### Selecting among films with (100) faces by ionisation energy

Among 13 films with (100) faces, one is sought whose ionisation energy is 8.9 eV, within 0.1 eV. Each candidate is calculated in turn, using HSE06@PBE in GPAW. All structures had first been relaxed with PBEsol.

Below, the band gap of each candidate is given. All values stem from earlier calculations.

| candidate | crystal structure | film | band gap (eV) |
|---|---|---|---|
| SiO2(100) | P4_32_12 | 7.6 Å | 7.6 |
| TaAlO4(100) | C2/m | 5.8 Å | 6.3 |
| Li2CdSiO4(100) | C2/m | 4.8 Å | 3.6 |
| RbGeCl3(100) | P2_1/m | 16.4 Å | 4.7 |
| HfSiO4(100) | Pmn2_1 | 7.5 Å | 5.2 |
| LaTaSi2O8(100) | I-4m2 | 10.3 Å | 4.9 |
| AlGa2AsP2(100) | I-4m2 | 5.9 Å | 0.9 |
| PbClF(100) | P4/nmm | 8.1 Å | 4.9 |
| GaNO4(100) | I-4 | 9.1 Å | 5.2 |
| Mg3H2Cl4(100) | I4/mmm | 14.6 Å | 5.2 |
| MgZn2S3(100) | I-4m2 | 5.8 Å | 3.6 |
| HfO2(100) | P4_2/nmc | 8.9 Å | 4.9 |
| Na2CdSnTe4(100) | I-42m | 4.1 Å | 2.1 |

Earlier results for films with (100) faces show that those with a larger band gap mostly have a higher ionisation energy. This guides the choice. First, MgZn2S3(100) is calculated. The result is 6.8 eV. This is too low. So the next candidate should have a larger band gap. It is TaAlO4(100), with a band gap of 6.3 eV. It gives 8.9 eV. That matches the target. No further crystal needs to be checked.